Find the biaxial strain in the (001) plane for which the volume per atom of Si5Ge2Sn3 (Cm) is 24.225 Å³, to within 0.040 Å³. The volume per atom comes from PBEsol calculations in VASP 6.6.1. The available settings are 0, +1, +2 and +3 %. There are no runs at any other setting.

The first calculation, at +3 %, yields 25.087 Å³. The value so far is too high. Since stretching a crystal usually gives it more volume, the next setting to try is +2 %, on the side that this points to. It gives 24.804 Å³. On a straight line through the last two results, the target sits at about 0.0 %. At 0 %, the nearest setting, we get 24.221 Å³. This lies within the tolerance of the target, and the search is done.

The table below repeats each run from the text above, in chronological order.

```
strain (%)  volume per atom (Å³)
3                         25.087
2                         24.804
0                         24.221
```